Which strain along [11-20] under uniaxial stress gives BP (wurtzite) the wanted density

The question is at which strain along [11-20] under uniaxial stress the density of BP (wurtzite) reaches 2.92 g/cm³, within 0.01 g/cm³. I answered it with PBE calculations in VASP. The setup allows runs at -3, -1.5, 0, +1.5 and +3 % and at no other settings.

At -1.5 %, the first run gives 2.99 g/cm³. The value so far is too high. Since stretching a crystal usually lowers its density, the next run was +1.5 %, which gave 2.92 g/cm³. The target is met at +1.5 %, with 2.92 g/cm³, after two runs in total.